At which biaxial strain in the (110) plane does the minimum direct gap of GaCuS2 (I-42d) come to 0.93 eV, within 0.01 eV? We answer this with PBEsol calculations in Quantum ESPRESSO 7.5. We can only run the calculation at -3.6, -2.4, -1.2 and 0 %.

The starting point is -1.2 %, with a result of 0.88 eV. That is too low, and one run does not tell us which way to go, so we try a second run at 0 %. It gives 0.81 eV. A straight line through the last two runs reaches the target at about -2.1 %. The nearest available setting is -2.4 %, which gives 0.93 eV. That is within the tolerance, so the search stops here.